Screening crystals that contain tin by band gap

Calculations with revTPSS in VASP are used to find which of 13 crystals that contain tin has a band gap of 1.574 eV, within 0.050 eV. They are made for one candidate at a time. A word on the structures: they were relaxed with PBE+D3(BJ) before the calculations reported here.

What we know in advance is the mean atomic mass of each candidate, shown in the table below.

| candidate | mean atomic mass (u) |
|---|---|
| MgSn5O6 (Pm) | 59.49 |
| SnO (Pmn2_1) | 67.35 |
| ZrSnS4 (P2/m) | 56.36 |
| ZnSnO3 (C2/m) | 46.42 |
| HfSnSe4 (P-3m1) | 102.18 |
| TaSn3Te3Se5 (Pm) | 109.56 |
| ZrSnTe4 (P3m1) | 120.06 |
| ZnSnO2 (P4mm) | 54.02 |
| V2Sn3Se8S2 (P3m1) | 76.93 |
| Sn2SeS3 (Pmc2_1) | 68.76 |
| TaSnTe2S2 (P-6m2) | 103.16 |
| ReWSn2S8 (P3m1) | 72.00 |
| SnSe2 (CdI2 type) | 92.22 |

Within crystals that contain tin, earlier results show a higher mean atomic mass mostly paired with a smaller band gap, and this is what guides the choice here.

1. For ReWSn2S8, the first candidate, the calculation gives a band gap of 0.000 eV.
2. Too low. Following the rule of thumb, we choose ZnSnO3, whose mean atomic mass of 46.42 u is lower, and find 1.575 eV.

With this, the crystal that matches the target of 1.574 eV has been found.